Calculations with r2SCAN+rVV10 in VASP are used to find which of 14 crystals that contain oxygen has an effective hole mass of 1.8 mₑ, within 0.1 mₑ. They are made for one candidate at a time. The geometry of each crystal comes from an earlier relaxation with PBEsol, which is a different method from the one used here. For each candidate, the minimum direct gap is already known from previous calculations, and the table below gathers them.

```
candidate,structure,minimum direct gap (eV)
SiGe2SnO8,C2/m,2.545
Ti2SnPb3O9,P4mm,2.456
La3TaO7,C222_1,4.207
ScAl3O6,P-3m1,5.007
CsLiTa2O6,Pmm2,4.005
BaHfBi2O6,R32,0.900
InGaZnO4,R3m,1.666
Al2Ga2GeO8,C2/m,3.697
SnTeO4,Cmmm,2.059
LaYSc2O6,P-3m1,3.713
YAsO4,I4_1/a,4.529
HfSi2SnO8,Pmmm,2.623
LuGa2BiO6,P-3m1,2.746
Y3TaO7,C222_1,4.261
```

Within crystals that contain oxygen, earlier results show a larger minimum direct gap mostly paired with a larger effective hole mass, and this is what guides the choice here.

1. First we calculate CsLiTa2O6, which gives 1.4 mₑ.
2. To bring the value up, we move to a larger minimum direct gap and take YAsO4, at 4.529 eV. The calculation gives 1.8 mₑ.

This crystal satisfies the search, which ends here after two runs.